## Tuning the volume per atom of AgAuTe4 (P2/c) by biaxial strain in the (100) plane

At which biaxial strain in the (100) plane does the volume per atom of AgAuTe4 (P2/c) reach 27.6 Å³, within 0.1 Å³? Calculations with PBE+D3(BJ) in CP2K 2026.2 answer this. Calculations can be done at -4.5, -3, -1.5 and 0 % and at no other setting.

The search begins at −1.5 %, with a result of 27.0 Å³.

It is known that stretching a crystal usually gives it more volume. With the current value too low, the search continues at 0 %, which yields 27.6 Å³. With this value the target of 27.6 Å³ is met, and no further run is needed.